At which share of S replaced by Se does the volume per atom of CaS (rock salt) reach 26.79 Å³, within 0.20 Å³? Calculations with PBE in CP2K 2026.2 answer this. The search is limited to the settings 0, 25, 50, 75 and 100 %, since runs are possible there and nowhere else.

The first setting is 0 %, and it gives 23.54 Å³. The first run used a setting at one end of the range, and its result was too low. Only settings on one side of it remain. The next run uses 50 % and gives 25.17 Å³. Drawing a straight line through the last two results puts the target near 100 %. The next run is at 100 %, the nearest setting available, and gives 26.75 Å³. That lies within the tolerance around the target of 26.79 Å³. The search stops here.